### Candidates for a target change in volume per atom among lead-doped crystals

Which of 17 lead-doped crystals has a change in volume per atom of 1.845 % within 0.200 %? Candidates are calculated one at a time with MACE-MPA-0 in MACE 0.3.16.

Distance to the site's neighbours for each candidate, from earlier calculations:

```json
[
  {"candidate": "GaIn3As4", "crystal structure": "P-43m", "defect": "Pb-doped, cell of 32 atoms", "mean distance to neighbours (Å)": 2.781},
  {"candidate": "Nb3Bi", "crystal structure": "Pm-3n", "defect": "Pb-doped, cell of 32 atoms", "mean distance to neighbours (Å)": 3.014},
  {"candidate": "SnTe", "crystal structure": "Immm", "defect": "Pb-doped, −2% biaxial strain in the (110) plane, cell of 32 atoms", "mean distance to neighbours (Å)": 3.187},
  {"candidate": "InAs", "crystal structure": "rock salt", "defect": "Pb-doped, cell of 32 atoms", "mean distance to neighbours (Å)": 2.961},
  {"candidate": "GaIn2P3", "crystal structure": "P3m1", "defect": "Pb-doped, cell of 24 atoms", "mean distance to neighbours (Å)": 2.674},
  {"candidate": "Sr2RuSnO6", "crystal structure": "I4/m", "defect": "Pb-doped, cell of 40 atoms", "mean distance to neighbours (Å)": 2.232},
  {"candidate": "Co", "crystal structure": "fcc", "defect": "Pb-doped, cell of 27 atoms", "mean distance to neighbours (Å)": 2.633},
  {"candidate": "KY2CuS4", "crystal structure": "Cmcm", "defect": "Pb-doped, cell of 32 atoms", "mean distance to neighbours (Å)": 2.722},
  {"candidate": "In2SbP", "crystal structure": "R3m", "defect": "Pb-doped, cell of 28 atoms", "mean distance to neighbours (Å)": 2.931},
  {"candidate": "W2MoSi5Ge", "crystal structure": "Cm", "defect": "Pb-doped, cell of 36 atoms", "mean distance to neighbours (Å)": 2.753},
  {"candidate": "InAlSb2", "crystal structure": "Cm", "defect": "Pb-doped, cell of 36 atoms", "mean distance to neighbours (Å)": 3.441},
  {"candidate": "Al2Ga3InSb6", "crystal structure": "P31m", "defect": "Pb-doped, cell of 36 atoms", "mean distance to neighbours (Å)": 2.937},
  {"candidate": "Al2GaIn2N5", "crystal structure": "R3m", "defect": "Pb-doped, cell of 30 atoms", "mean distance to neighbours (Å)": 2.201},
  {"candidate": "AlGaInN3", "crystal structure": "P3m1", "defect": "Pb-doped, cell of 24 atoms", "mean distance to neighbours (Å)": 2.201},
  {"candidate": "GaP", "crystal structure": "zinc blende", "defect": "Pb-doped, cell of 32 atoms", "mean distance to neighbours (Å)": 2.662},
  {"candidate": "Li4NCl", "crystal structure": "C2/m", "defect": "Pb-doped, −1.5% biaxial strain in the (10-10) plane, cell of 24 atoms", "mean distance to neighbours (Å)": 2.747},
  {"candidate": "Al2GaCo3", "crystal structure": "P4/mmm", "defect": "Pb-doped, cell of 24 atoms", "mean distance to neighbours (Å)": 2.590}
]
```

For lead-doped crystals, earlier results show that those with a larger distance to the site's neighbours mostly have a smaller change in volume per atom. The next candidate is chosen on this basis. The search starts with Pb-doped Li4NCl, which gives 33.854 %. The result is above the target, so the next candidate has a larger distance to the site's neighbours: Pb-doped InAlSb2, at 3.441 Å. It gives 0.516 %. To raise the value, a crystal with a smaller distance to the site's neighbours is taken: Pb-doped SnTe, at 3.187 Å. Its result is 0.353 %. The result for Pb-doped SnTe moved away from the target, contrary to the rule of thumb. The distance to the site's neighbours is therefore not the only factor. The search continues. Since the value falls short of the target, Pb-doped Nb3Bi is chosen next for its smaller distance to the site's neighbours of 3.014 Å. Result: 0.182 %. Against the rule of thumb, Pb-doped Nb3Bi moved the result away from the target. The distance to the site's neighbours does not determine the outcome alone. The search goes on. To raise the value, a crystal with a smaller distance to the site's neighbours is taken: Pb-doped Al2Ga3InSb6, at 2.937 Å. Its result is 1.710 %. This crystal meets the target of 1.845 % within tolerance. The search ends after five runs.